### Finding the share of Se replaced by S that sets the volume per atom of SiSe2 (Ibam)

The question is at which share of Se replaced by S the volume per atom of SiSe2 (Ibam) reaches 24.84 Å³, within 0.20 Å³. Calculations with PBE+D3(BJ) in the unnamed plane-wave code answer it. Runs are available only at 0, 25, 50, 75 and 100 %.

At 100 %, the first run gives 23.81 Å³. The starting setting was the most extreme one available. Its value fell short of the target. Settings on the far side do not exist, so the search moved the other way. With 50 %, the value is 25.57 Å³.

A straight line through the last two results meets the target near 71 %. The run at 75 % gives 24.76 Å³. The target of 24.84 Å³ is reached within the tolerance. The search ends here after three runs.